# Which of the crystals that contain hafnium has the wanted Debye temperature

Target: a Debye temperature of 503.04 K, within 10.00 K, among 11 crystals that contain hafnium. Candidates are computed in turn with PET-OMat-S in UPET 0.3.1. From earlier calculations, the candidates have the following mean nearest-neighbour distances:

| candidate | structure | mean nearest-neighbour distance (Å) |
|---|---|---|
| Zr3Hf2CN4 | I4mm | 2.2670 |
| Zr2HfAl3Ni3 | Amm2 | 2.5737 |
| Zr5Hf2CN6 | Cm | 2.2631 |
| HfTaSi | Pnma | 2.6529 |
| HfMnGa2 | Cmmm | 2.7309 |
| HfSi5SnC5 | P3m1 | 1.9724 |
| ZrHf4C5 | I4/mmm | 2.3194 |
| Hf4NbN5 | Immm | 2.2378 |
| HfV2WN4 | P3m1 | 2.1307 |
| HfMn3Fe3Si4Ge2 | P1 | 2.4343 |
| Hf7CN6 | R-3m | 2.2670 |

Earlier results for crystals that contain hafnium show that a larger mean nearest-neighbour distance mostly goes with a lower Debye temperature, which guides the choice.

The search starts with HfMnGa2, which gives 264.33 K.

To go up, the next choice is ZrHf4C5, whose mean nearest-neighbour distance of 2.3194 Å is smaller. It gives 538.74 K.

From the last two results, a straight line points to a mean nearest-neighbour distance near 2.3729 Å. HfMn3Fe3Si4Ge2 is nearest among those left, with 2.4343 Å, and gives 509.63 K.

This is the crystal that was wanted, and the search ends.